We search for the biaxial strain in the (001) plane that brings the mean nearest-neighbour distance of ZrO2 (P2_1/c) to 2.1093 Å ± 0.0020 Å, using rigid-ion Morse in LAMMPS 22 Jul 2025. The accessible settings are limited to -1.5, -0.75, 0, +0.75 and +1.5 %.

The search begins at +0.75 %, with a result of 2.1201 Å.

Because stretching a crystal usually moves its atoms apart, a value that is too high points to 0 % as the next setting. That run gives 2.1099 Å.

This meets the target within the tolerance, which ends the search.